## Band gap of BaCa2F6 (P-3m1) as a function of biaxial strain in the (0001) plane

For BaCa2F6 (P-3m1), the biaxial strain in the (0001) plane is sought at which the band gap equals 6.593 eV to within 0.004 eV. The runs are done with PBEsol in GPAW 26.7.0. Runs are available only at -1.6, -0.8, 0, +0.8 and +1.6 %.

The search starts at 0 %, which gives 6.601 eV. With the result too high and only one run so far, a second is made at -0.8 %: 6.620 eV. The value moved away from the target. A run at +1.6 %, in the opposite direction, gives 6.554 eV. A setting between 0 % and +1.6 %, +0.8 %, is tried next because the target lies there. It gives 6.579 eV. Settings 0 % and +0.8 % are next to each other and their results enclose the target of 6.593 eV. Neither is close enough. The closer of the two is 0 %, at 6.601 eV. On a straight line between them, the target lies near +0.29 %.